### Matching the uniaxial stress of Si2GeO6 (C222) to a goal through the strain along [001] under uniaxial stress

Using PBE in CP2K, we look for the strain along [001] under uniaxial stress that brings the uniaxial stress of Si2GeO6 (C222) to -0.4 GPa, with a tolerance of 0.1 GPa. The available settings are limited to -1, -0.5, +0.5 and +1 %.

At -1 %, the first calculation yields -0.8 GPa.

Our current value is too low, and more stretching needs more tensile stress. The search therefore moves to -0.5 %, which gives -0.4 GPa.

This is close enough to the target, and no further runs are needed.